Minimum direct gap screening of crystals of space group R-3m

Goal: pick, from 8 crystals of space group R-3m, a crystal with a minimum direct gap of 4.99 eV within 0.10 eV. The minimum direct gap comes from G0W0@PBE runs in VASP, one candidate at a time. These calculations use structures previously relaxed with PBEsol. The mean atomic mass is known beforehand for each candidate:

```
candidate  mean atomic mass (u)
KBiS2                      78.0
NaBiS2                     74.0
InTlS2                     95.8
NaYS2                      44.0
LiSbSe2                    71.7
MgZnO2                     30.4
NaTaN2                     58.0
RbBiS2                     89.6
```

The choice draws on earlier results for crystals of space group R-3m: where the mean atomic mass is higher, the minimum direct gap is mostly smaller.

First, InTlS2 yields 1.68 eV. The result falls short of the target. We move to a lower mean atomic mass and take NaYS2 (44.0 u), which yields 4.55 eV. The straight line through the two latest results hits the target near a mean atomic mass of 36.1 u. MgZnO2, at 30.4 u, is the nearest remaining choice and returns 4.94 eV. The result lies within the tolerance, so this is the crystal we look for, found after three runs.